This search looks for the strain along [0001] under uniaxial stress that brings the maximum zone-centre phonon frequency without LO shift of In3As2P (P3m1) to 288.4 cm⁻¹. A deviation of up to 0.8 cm⁻¹ is accepted. All runs use PBE in VASP. Calculations could be carried out at -2, -1, 0, +1 and +2 % and at no other settings.

We begin at 0 %. The result is 292.4 cm⁻¹. The target is lower than this. A second point at +2 % is taken to find the direction. It returns 284.3 cm⁻¹. The last two runs suggest, on a straight line, a setting of about +1.0 %. The closest available choice is +1 %, which gives 288.5 cm⁻¹. This is close enough to the target value of 288.4 cm⁻¹. The search therefore ends.